### Screening crystals that contain sulfur for a given effective electron mass

This section identifies which of 13 crystals that contain sulfur reaches an effective electron mass of 0.535 mₑ to within 0.020 mₑ. Each candidate is calculated in turn with PBE in VASP. The following table lists the minimum direct gap of the candidates, taken from earlier calculations.

| candidate | minimum direct gap (eV) |
|---|---|
| Cs2S3 (Cmc2_1) | 1.4 |
| Zn3TeSeS (Cm) | 1.0 |
| Li2H2SO (Pm) | 3.5 |
| MgZn3CdS5 (R3m) | 1.6 |
| Zn6Cd2Te2SeS5 (Cmm2) | 0.8 |
| Mg2Cd2HgS5 (P3m1) | 0.7 |
| BaPbSO (R3m) | 1.9 |
| Zn7HgSe2S6 (Cm) | 1.2 |
| Na2SO4 (Fddd) | 5.0 |
| Zn4HgS5 (R3m) | 0.8 |
| Na2Bi2TeS3 (Cm) | 1.3 |
| Zn7HgSe4S4 (Pm) | 1.0 |
| GaCuSeS (Cc) | 0.4 |

Earlier results for crystals that contain sulfur show that those with a larger minimum direct gap mostly have a larger effective electron mass. This guides the choice of candidates.

BaPbSO is calculated first and gives an effective electron mass of 0.295 mₑ.

To raise the result, we select Li2H2SO, with a larger minimum direct gap of 3.5 eV. Its value is 0.532 mₑ.

Li2H2SO gives 0.532 mₑ, which meets the target, and the search ends.